Using PBE in GPAW 26.7.0, I searched for the biaxial strain in the (0001) plane that brings the in-plane stress of AlIn2AsP2 (P3m1) to 3.7 GPa, within 0.4 GPa. Runs can be done at -3, -1.5, +1.5 and +3 % and at no other setting.

At -3 %, the first run gave -4.5 GPa. The value so far is too low. Since more stretching needs more tensile stress, I moved to -1.5 %, which gave -2.2 GPa. A linear estimate from the last two runs points to about +2.3 %. I used +3 %, the closest available setting, and it gave 3.7 GPa. Since this lies within the tolerance, no further runs were needed. The search took three runs in total.